Among 16 crystals that contain silicon, we searched for one with a longitudinal speed of sound of 5.20 km/s to within 0.10 km/s. Each candidate was calculated in turn with PBE as implemented in CP2K 2026.2.

Earlier calculations provide the mean nearest-neighbour distance for every candidate. These values are given in the following table.

| candidate | mean nearest-neighbour distance (Å) |
|---|---|
| SiGe2 (C2/m) | 2.410 |
| SnSiO4 (I-4m2) | 1.848 |
| Si2Ge3Sn (Imm2) | 2.462 |
| Si3Ge5 (P-43m) | 2.440 |
| SrSi2 (P4_132) | 2.685 |
| SiGe9 (R3m) | 2.479 |
| SiSn (zinc blende) | 2.635 |
| ZrHfTiSiO8 (I-4m2) | 1.792 |
| SrIn2Si2 (I4/mmm) | 2.800 |
| BaSiO3 (Amm2) | 1.878 |
| SrSi2 (P4_332) | 2.685 |
| SiPbO4 (F-43m) | 1.692 |
| Cd2SiGeAs4 (I-4) | 2.484 |
| SiSn3O8 (R-3) | 1.930 |
| Si4Ge5Sn (Cm) | 2.439 |
| GaCuSi (half-Heusler) | 2.520 |

The search is guided by a trend seen in earlier results for crystals that contain silicon. In these, a larger mean nearest-neighbour distance is mostly accompanied by a lower longitudinal speed of sound. For the first candidate, Si4Ge5Sn, the longitudinal speed of sound came out as 5.60 km/s. Since the value was above the target, we chose a crystal with a larger mean nearest-neighbour distance. The choice was SiSn, at 2.635 Å, which gave 4.89 km/s. A linear estimate from the last two results places the target near a mean nearest-neighbour distance of 2.549 Å. The closest remaining candidate is GaCuSi (2.520 Å), which gave 4.19 km/s. With GaCuSi, the result moved away from the target. This shows that the mean nearest-neighbour distance is not the whole story. With the result below the target, we turned to Si3Ge5, whose mean nearest-neighbour distance of 2.440 Å is smaller. It yielded 5.86 km/s. A linear estimate based on the last two results points to a mean nearest-neighbour distance of about 2.472 Å. The next candidate was therefore SiGe9, at 2.479 Å, which gave 5.01 km/s. To raise the result, the next candidate needed a smaller mean nearest-neighbour distance. Si2Ge3Sn, with 2.462 Å, gave 5.25 km/s. It is therefore the crystal that was looked for. The search required six runs.